Search over biaxial strain in the (0001) plane for the in-plane stress of CrFeNi2P2 (P-62m)

Target: in-plane stress of CrFeNi2P2 (P-62m) at -2.547 GPa ± 0.700 GPa. Variable: biaxial strain in the (0001) plane. Method PBE, program VASP. Runs are available only at -3, -1.5, +1.5 and +3 %.

Run 1, at -3 %: -7.747 GPa.

Because more stretching needs more tensile stress, a value that is too low calls for a step toward -1.5 %. Run at -1.5 %: -2.732 GPa.

That meets the tolerance. No further runs needed.